### How to find the share of Mo replaced by Au that gives Mo (bcc) a wanted mean nearest-neighbour distance

We want to find the share of Mo replaced by Au at which Mo (bcc) has a mean nearest-neighbour distance of 2.831 Å, allowing 0.005 Å either way. Each run is a calculation with MACE-MPA-0 in MACE. Runs are available at 0, 25, 50 and 75 % and at no other settings.

A first calculation at 25 % yields 2.775 Å. That is too low. With one run we cannot yet tell which way to go, so we try 0 % next and get 2.729 Å. A straight line through the last two runs reaches the target at about 55 %. The nearest available setting is 50 %, which gives 2.812 Å. We moved in the right direction, just not far enough. At 75 % we get 2.833 Å. This result is close enough to the target, so the search stops after four runs. For the exact value of 2.831 Å, interpolation between the runs suggests about 72.6 %.